Candidates from a set of 15 crystals of space group P3m1 that contain nitrogen are calculated in turn, with LDA in CP2K 2026.2, until one has a formation energy within 0.0400 eV/atom of -0.1926 eV/atom.

For each candidate, the volume per atom is already available from previous calculations.

<table>
<tr><th>candidate</th><th>volume per atom (Å³)</th></tr>
<tr><td>Ga2InBiN2</td><td>18.0</td></tr>
<tr><td>Al4SbAsN2</td><td>15.7</td></tr>
<tr><td>Al3SbAsN</td><td>19.5</td></tr>
<tr><td>B3SbAs2N2</td><td>12.5</td></tr>
<tr><td>Ga4PN3</td><td>13.1</td></tr>
<tr><td>AlSbPN</td><td>18.3</td></tr>
<tr><td>Ga2AsN</td><td>16.3</td></tr>
<tr><td>ScInN2</td><td>14.2</td></tr>
<tr><td>Al3As2N</td><td>17.9</td></tr>
<tr><td>AlGa3PN3</td><td>13.0</td></tr>
<tr><td>Al3Sb2N</td><td>21.6</td></tr>
<tr><td>Ga4AsN3</td><td>13.5</td></tr>
<tr><td>In6As3P2N</td><td>24.5</td></tr>
<tr><td>Ga3SbPN</td><td>19.2</td></tr>
<tr><td>AlGa2N3</td><td>10.9</td></tr>
</table>

Among crystals of space group P3m1 that contain nitrogen, a larger volume per atom has mostly gone with a higher formation energy in earlier results. The choice of candidates follows this.

AlGa2N3 is calculated first and gives a formation energy of -1.1251 eV/atom. The value lies below the target. Next comes Ga3SbPN, which has a larger volume per atom, namely 19.2 Å³, and gives -0.0885 eV/atom. Joining the last two results by a straight line gives a volume per atom of about 18.4 Å³ for the target. AlSbPN, whose volume per atom is 18.3 Å³, is the nearest remaining choice and gives -0.1055 eV/atom. A linear estimate places the target at a volume per atom of about 13.7 Å³. Among those not yet calculated, Ga4AsN3 comes closest with 13.5 Å³. It yields -0.4260 eV/atom. By a linear estimate from the last two results, the target corresponds to a volume per atom near 17.0 Å³. Ga2AsN, with 16.3 Å³, is the closest remaining candidate and gives -0.2140 eV/atom. The result matches the target of -0.1926 eV/atom within the tolerance. This crystal is the one looked for.